Which of the crystals of four elements has the wanted effective hole mass

The question is which of 15 crystals of four elements has an effective hole mass of 1.549 mₑ, within 0.100 mₑ. I calculated the effective hole mass with PBE in CP2K, one candidate at a time.

Earlier calculations give the following minimum direct gap for the candidates:

```
candidate          minimum direct gap (eV)
Y2ScAl2N5 (R3m)                      2.499
LuYSe2F2 (R-3m)                      2.695
Al2GaInO6 (P-3m1)                    2.627
LaNbPb2O6 (Pmm2)                     2.090
Ga3In2As2P3 (Cm)                     0.366
VAlSn2O8 (I-4)                       1.413
AlIn2As2P (I-4m2)                    0.390
GaInBN3 (P3m1)                       0.676
YTl2AuCl6 (Fm-3m)                    2.519
Ca2NbBiO6 (I4/m)                     2.168
SiGe2SnO8 (Cmmm)                     1.093
Mg2ZrTiO6 (R3)                       3.791
Zr2TiSnO8 (I-42m)                    1.946
CaSc2ZrO6 (R3)                       4.357
Mg2Zn3CdO6 (P3m1)                    0.496
```

The earlier results for crystals of four elements point to a trend: a larger minimum direct gap mostly goes along with a larger effective hole mass. That's what guides the choice here.

1. Mg2ZrTiO6 comes first, at 2.724 mₑ.
2. Since the result is above the target, I picked a crystal with a smaller minimum direct gap, Al2GaInO6 with 2.627 eV, and got 1.502 mₑ.

It's within the tolerance, so this is the one. Total: two runs.